Which of 10 crystals of space group I4/m has a shear modulus of 21 GPa, within 2 GPa? We answer this by calculating the shear modulus of one candidate after another with SevenNet-l3i5 in SevenNet 0.13.0.

Earlier calculations give the mean nearest-neighbour distance for every candidate, as listed in the following table.

| candidate | mean nearest-neighbour distance (Å) |
|---|---|
| CrNi4 | 2.47 |
| Ta4C5 | 2.19 |
| Co2NiPt12 | 2.72 |
| CoNi2Pt12 | 2.73 |
| HfNbPb2O6 | 2.19 |
| VW4N5 | 2.07 |
| Mg4ZnO5 | 2.12 |
| CdSn4Se5 | 2.92 |
| Hf5Se4 | 2.76 |
| Mg4VO5 | 2.12 |

Earlier results for crystals of space group I4/m link a larger mean nearest-neighbour distance to a lower shear modulus in most cases, and the candidates are chosen accordingly.

We start with HfNbPb2O6, which gives 49 GPa. Since the result exceeds the target, the next candidate has a larger mean nearest-neighbour distance. This is CrNi4 (2.47 Å), which gives 83 GPa. Against the rule of thumb, CrNi4 leads away from the target, indicating that the mean nearest-neighbour distance alone does not decide the result. We continue the search. Since the result exceeds the target, the next candidate has a larger mean nearest-neighbour distance. This is CdSn4Se5 (2.92 Å), which gives 21 GPa. This crystal is therefore the one sought, found after three runs.